Lattice parameter c of CO2 (rutile) as a function of pressure

Goal: find the pressure at which the lattice parameter c of CO2 (rutile) equals 4.6469 Å to within 0.0100 Å. Method: HSE06+D3 calculations in VASP 6.6.1. For this question, the set of allowed settings is fixed: 0, 0.5, 1, 1.5 and 2 GPa.

We start at 1 GPa. The result is 4.6898 Å. The next run uses 1.5 GPa and gives 4.6481 Å. This choice follows from two facts: the value so far is too high, and pressure usually shortens the lattice parameters. The result meets the target of 4.6469 Å within the tolerance. The search stops here.